**Biaxial strain in the (0001) plane as a control parameter for the strain normal to the plane of SiC (P6_3mc)**

The question addressed here is the biaxial strain in the (0001) plane needed for the strain normal to the plane of SiC (P6_3mc) to reach -0.44 % within 0.05 %. It is answered by PBE calculations run in VASP. Calculations are available only at -2.4, -1.2, +1.2 and +2.4 %.

At -1.2 %, the starting point, the value is 0.23 %. So far the value is too high. It is known that a crystal that is stretched in a plane usually gets thinner across it. The next run accordingly used +1.2 % and obtained -0.22 %. A linear estimate from the last two runs places the target near +2.4 %. The closest setting that can be used is +2.4 %, and it yields -0.43 %. This meets the target -0.44 % within the tolerance, and no further run is needed.